**Finding the strain along [001] under uniaxial stress at which AlCo (CsCl type) reaches a target uniaxial stress**

At which strain along [001] under uniaxial stress the uniaxial stress of AlCo (CsCl type) comes to 3.9 GPa, within 0.5 GPa, is settled here by calculations with PBEsol in the unnamed code. Within this work, runs are possible at -2, -1, +1 and +2 % and at no other settings.

Starting at +1 %, the calculation gives 2.2 GPa. It is known that more stretching needs more tensile stress. With the present value too low, the next run therefore uses +2 %, which yields 4.0 GPa. The tolerance is satisfied at this point, which concludes the search. By interpolation between the runs, the exact value of 3.9 GPa corresponds to about +1.94 %.